Searching crystals of space group P-3m1 for a chosen elastic constant C11

The goal was to find, among 10 crystals of space group P-3m1, a crystal with an elastic constant C11 of 93 GPa, give or take 9 GPa. Candidates were calculated one by one with SevenNet-l3i5+D3(BJ) in SevenNet.

The mean nearest-neighbour distance of the candidates had been calculated before, and the values appear in the table below.

```
candidate  mean nearest-neighbour distance (Å)
CaMg2Bi2                                2.9757
Mg3Sb2                                  2.8584
CeCuGeH                                 2.1324
CaMg2As2                                2.7116
LuScAl2O6                               1.9195
LaScAl2O6                               1.9312
HfSn4Se10                               2.7152
ScAl2GaO6                               1.9096
CaMg2Sb2                                2.9094
Na3LiS4                                 2.4785
```

Among crystals of space group P-3m1, a larger mean nearest-neighbour distance had mostly gone together with a lower elastic constant C11 in earlier results. The search made use of this. ScAl2GaO6 was calculated first. Its elastic constant C11 came to 332 GPa. That was too high, so the next candidate had a larger mean nearest-neighbour distance: CaMg2Sb2, with 2.9094 Å. It gave 74 GPa. The last two points, on a straight line, placed the target at a mean nearest-neighbour distance of about 2.8358 Å. Among those left, Mg3Sb2 with 2.8584 Å came closest. Its result was 65 GPa. Contrary to the rule of thumb, Mg3Sb2 took the value further from the target. The mean nearest-neighbour distance alone did not decide the outcome, and the search continued. With the result too low, the next pick was HfSn4Se10, whose mean nearest-neighbour distance was smaller at 2.7152 Å. It gave 88 GPa. With that result, the search had found its crystal after four runs.